At which biaxial strain in the (0001) plane does LaCrGe3 (P6_3/mmc) reach a density of 7.509 g/cm³, within 0.020 g/cm³? This is answered with PBEsol calculations in VASP 6.6.1. Only the settings -3, -2, -1 and 0 % are available for calculation.

The search starts at 0 %, which gives 7.392 g/cm³. The search has so far given a value that is too low. We used the fact that stretching a crystal usually lowers its density to choose the next setting. That setting is -2 %. The result is 7.613 g/cm³.

A linear estimate from the last two runs places the target near -1.1 %. The run at -1 %, the nearest available setting, gives 7.501 g/cm³. The target is met within the tolerance. The search ends with this run.